**A target Young's modulus among crystals that contain nitrogen**

We searched 13 crystals that contain nitrogen for a Young's modulus of 187.88 GPa (tolerance 20.00 GPa), calculating one candidate after another with PET-OMat-S in UPET 0.3.1.

From earlier calculations, the candidates have the following formation energies:

```json
[
  {"candidate": "Zr2Nb3N5 (P-6m2)", "formation energy (eV/atom)": -1.2566},
  {"candidate": "Sc6AlInN8 (P2/m)", "formation energy (eV/atom)": -1.5515},
  {"candidate": "TiWN (Pmn2_1)", "formation energy (eV/atom)": -0.8599},
  {"candidate": "Sc7InN8 (C2/m)", "formation energy (eV/atom)": -1.6806},
  {"candidate": "Mn6Co2CN (P4/mmm)", "formation energy (eV/atom)": -0.0764},
  {"candidate": "Al3As3N8 (Pm)", "formation energy (eV/atom)": -0.1562},
  {"candidate": "B6PN5 (R3)", "formation energy (eV/atom)": -0.7770},
  {"candidate": "Ta2W4CN5 (P3m1)", "formation energy (eV/atom)": -0.4245},
  {"candidate": "ZrWSiN (R3m)", "formation energy (eV/atom)": -0.4395},
  {"candidate": "Zr2Nb3N5 (I4/mmm)", "formation energy (eV/atom)": -1.2744},
  {"candidate": "YGaN2 (P4/mmm)", "formation energy (eV/atom)": -0.6970},
  {"candidate": "Hf2NbCN2 (P3m1)", "formation energy (eV/atom)": -1.3736},
  {"candidate": "Rb3Ag2AuC6N6 (P-1)", "formation energy (eV/atom)": -0.1336}
]
```

Going by earlier results for crystals that contain nitrogen, candidates with a higher formation energy should mostly have a lower Young's modulus, so the choice is made on that basis.

1. For Mn6Co2CN, the first candidate, the Young's modulus is 148.24 GPa.
2. Since the value falls short, we chose Al3As3N8, with a lower formation energy of -0.1562 eV/atom, and obtained 183.69 GPa.

That identifies the crystal sought, and no further candidates are needed.